## Screening crystals that contain zirconium for a target band gap

The task is to find, among 13 crystals that contain zirconium, one whose band gap is 0.88 eV within 0.10 eV. Calculations use PBEsol in CP2K, one crystal at a time. Structural relaxation used a different method, r2SCAN. The candidates and their known mean atomic masses:

| candidate | mean atomic mass (u) |
|---|---|
| ZrHfTi2O8 (Cm) | 41.1 |
| Zr3Si3N8 (P-6) | 33.6 |
| ZrHf2CN2 (Imm2) | 81.4 |
| ZrHfSN2 (Cm) | 66.0 |
| SrZrO3 (Pnma) | 45.4 |
| Zr2TiGeO8 (I-4) | 35.9 |
| ZrHf4N5 (Immm) | 87.5 |
| Zr3NbO8 (Pmmm) | 41.2 |
| ZrTiN2 (P4/mmm) | 41.8 |
| ZrIn2F6 (C2/m) | 48.3 |
| ZrSiO4 (P-6m2) | 30.6 |
| Ca2ZrHfO6 (R3m) | 44.6 |
| ZrHf2NbN4 (P4/mmm) | 74.6 |

Earlier results show a pattern for crystals that contain zirconium. Those with a higher mean atomic mass mostly have a smaller band gap, which guides the next pick.

Calculated first, ZrSiO4 has a band gap of 4.92 eV.

That is too high, so a crystal with a higher mean atomic mass is next: ZrHf2NbN4, at 74.6 u. It gives 0.00 eV.

A straight line through the last two results puts the target at a mean atomic mass of about 66.7 u. Of those left, ZrHfSN2 comes nearest (66.0 u) and gives 0.92 eV.

The match to 0.88 eV identifies this crystal as the one sought. Three runs were made in all.